Which of 13 point defects in crystals that contain gallium has a substitution energy of 1.2 eV, within 0.1 eV? The substitution energy is calculated with PBEsol in the unnamed code, one candidate at a time. The following table collects the distance to the site's neighbours of the candidates from earlier calculations.

```
candidate   crystal structure                      defect  mean distance to neighbours (Å)
GaInN2                     Cm  Ge-doped, cell of 36 atoms                           1.9213
Ga2CuAsSe2              I-4m2  Sn-doped, cell of 54 atoms                           2.5254
LaGa2PtIr                Cmme  Zn-doped, cell of 30 atoms                           2.5120
AlGa5P6                  C222   C-doped, cell of 24 atoms                           2.0194
Al2Ga4P5N                  C2  Zn-doped, cell of 36 atoms                           2.0434
AlGa2In3P6                 C2  Cd-doped, cell of 36 atoms                           2.5111
Sc3Ga2InN6                 Cm  Hg-doped, cell of 48 atoms                           2.3699
Ga2CO                     R3m   N-doped, cell of 28 atoms                           1.9775
Ti2GaC               P6_3/mmc  Sn-doped, cell of 32 atoms                           2.9570
Ga6PN5                     Cm   O-doped, cell of 24 atoms                           2.0519
GaNiPdAs               Pmn2_1  Pt-doped, cell of 32 atoms                           2.6629
Ti2GaN               P6_3/mmc  Sn-doped, cell of 32 atoms                           2.9003
GaAs                 wurtzite  Sc-doped, cell of 48 atoms                           2.5831
```

Within point defects in crystals that contain gallium, the substitution energy has mostly been lower where the distance to the site's neighbours is larger, according to earlier results. This rule, limited to point defects in crystals that contain gallium, steers the choice of candidates.

1. For Sc-doped GaAs, the first candidate, the calculated substitution energy is -0.6 eV.
2. The value is too low. A smaller distance to the site's neighbours should help, so O-doped Ga6PN5 (2.0519 Å) is next. Its result is -1.2 eV.
3. With O-doped Ga6PN5 the value moved away from the target. The distance to the site's neighbours is a useful guide but not a complete one, so we continue. Since the result lies below the target, we turn to a crystal with a smaller distance to the site's neighbours. This is Ge-doped GaInN2, at 1.9213 Å, and it gives 1.1 eV.

That is within the tolerance of the target, and this crystal is the one we wanted.